This section looks for the strain along [001] under uniaxial stress at which the volume per atom of AlGaB2N4 (Cm) comes to 8.26 Å³ (to within 0.01 Å³). The calculations use PBEsol in VASP 6.6.1. Runs are possible at -3, -1.5, 0, +1.5 and +3 % and at no other settings.

The first run, at +1.5 %, gives 8.33 Å³. The current value is too high. It is known that stretching a crystal usually gives it more volume, so the appropriate next step is 0 %, for which the value is 8.26 Å³. The value lies inside the tolerance, so the search finishes with two runs.